Out of 13 crystals with the cubic perovskite structure that contain oxygen, I looked for one with an elastic constant C44 of 33.7 GPa, within 3.0 GPa. Each candidate was calculated in turn using PBE in CP2K.

The table below lists the formation energy of each candidate, taken from earlier calculations.

```
candidate  formation energy (eV/atom)
ZrSnO3                         -2.318
CaTiO3                         -3.076
BaSnO3                         -2.050
HfGeO3                         -2.236
CaZrO3                         -3.134
ZrGeO3                         -2.049
HfPbO3                         -2.599
BaTiO3                         -3.088
PbZrO3                         -2.450
CuWO3                          -1.324
AgWO3                          -1.491
TiGeO3                         -2.005
BaMoO3                         -2.376
```

Among crystals with the cubic perovskite structure that contain oxygen, previous results show that the elastic constant C44 is mostly lower where the formation energy is higher, so the choice was guided by the formation energy.

First, CaTiO3 was calculated, and the result is 97.8 GPa. As this is too high, a crystal with a higher formation energy was needed, and TiGeO3, at -2.005 eV/atom, gives 77.0 GPa. Since the result is too high, I moved to CuWO3, whose formation energy is higher at -1.324 eV/atom, and this gives 8.3 GPa. A linear estimate based on the last two results suggests a formation energy of about -1.576 eV/atom. Of the remaining crystals, AgWO3 (-1.491 eV/atom) lies nearest to this, and its result is 33.6 GPa. This is close enough to 33.7 GPa to meet the tolerance, so this crystal is the one that was wanted.